We seek, among 13 crystals of two elements, a crystal with a band gap of 2.7 eV to within 0.3 eV. Each candidate is calculated in turn with mBJ, using VASP. The crystal structures used here had been relaxed beforehand with PBE. Each candidate's mean atomic mass is known beforehand, as the following table shows.

| candidate | structure | mean atomic mass (u) |
|---|---|---|
| Si5Ge3 | P3m1 | 44.8 |
| InAs | zinc blende | 94.9 |
| TiO2 | P6_222 | 26.6 |
| SrSe | rock salt | 83.3 |
| RuGe | P2_13 | 86.8 |
| SiO2 | Cc | 20.0 |
| Si3Sn | Fmm2 | 50.7 |
| GaP | wurtzite | 50.3 |
| GaN | zinc blende | 41.9 |
| ZrC | zinc blende | 51.6 |
| AlN | rock salt | 20.5 |
| HfO2 | rutile | 70.2 |
| SiO2 | I-42d | 20.0 |

Earlier results for crystals of two elements show that those with a higher mean atomic mass mostly have a smaller band gap. This guides the choice among the candidates.

The first candidate is ZrC, whose band gap comes out as 1.2 eV. Being too low, this points towards a lower mean atomic mass. The candidate GaN, with a mean atomic mass of 41.9 u, gives 2.7 eV. With this value inside the tolerance, the crystal in question has been found.